**Matching a required mean nearest-neighbour distance among crystals that contain molybdenum**

Which of 9 crystals that contain molybdenum reaches a mean nearest-neighbour distance of 1.7515 Å, within 0.0200 Å? Candidates are calculated one after another with optB88-vdW in CP2K. The candidates, with their known mean atomic mass:

| candidate | structure | mean atomic mass (u) |
|---|---|---|
| WMoSe4 | Pmmn | 99.3 |
| TaVMo | P3m1 | 109.3 |
| W2Mo2TeSe7 | Pm | 103.3 |
| MoSO | P4/nmm | 48.0 |
| Zr3NbWMoN6 | Cm | 60.9 |
| MoO3 | Ama2 | 36.0 |
| Ta2Mo2Si5Ge3 | Amm2 | 76.0 |
| AlRu2Mo | Heusler | 81.3 |
| Mo2Se3S | P-3m1 | 76.8 |

In earlier results for crystals that contain molybdenum, the mean atomic mass and the mean nearest-neighbour distance mostly rise together. A candidate with a higher mean atomic mass is therefore expected to have a larger mean nearest-neighbour distance.

1. First run: AlRu2Mo, giving 2.6569 Å.
2. The result is above target. Next is MoO3, with a lower mean atomic mass of 36.0 u, giving 1.7614 Å.

That meets the target within the tolerance. This crystal is the one sought, and the search ends here.